We look for the biaxial strain in the (001) plane at which Ta2NiO6 (P-1) has an in-plane stress of −3.773 GPa, within 0.300 GPa. All runs use PBEsol in the unnamed code. Runs are possible only at -2, -1, +1 and +2 %.

The first run, at +2 %, gives 3.177 GPa. It is known that more stretching needs more tensile stress. With the value too high, the next setting is −1 %, and it gives −1.806 GPa. A straight line through the last two results meets the target at about −2.2 %, so we run at the nearest available setting, −2 %, and get −3.649 GPa. The target, −3.773 GPa, is met within tolerance. Search complete.